## Selection by mean nearest-neighbour distance from crystals of space group P6/mmm

Candidates are taken from 9 crystals of space group P6/mmm and calculated one by one with VASP 6.6.1 at the r2SCAN level, until one has a mean nearest-neighbour distance within 0.02 Å of 2.55 Å. Known values of mean atomic mass for all candidates:

```
candidate	mean atomic mass (u)
FeSn	87.3
ZrBe5	22.7
Sn	118.7
In2Tl	144.7
Ba2PtGe3	114.6
YRu3Si2	74.7
Sr2PtGe3	98.0
Ca2PtGe3	82.2
VAl2	35.0
```

The choice of the next candidate follows a trend seen in earlier results for crystals of space group P6/mmm: a higher mean atomic mass mostly comes with a larger mean nearest-neighbour distance.

Candidate 1: Ba2PtGe3, result 2.76 Å.

This is too high, so a crystal with a lower mean atomic mass is next: Ca2PtGe3, with 82.2 u. It gives 2.65 Å.

Above target. A candidate with a lower mean atomic mass is taken: YRu3Si2, mean atomic mass = 74.7 u, giving 2.54 Å.

This is the crystal being searched for, and the search ends.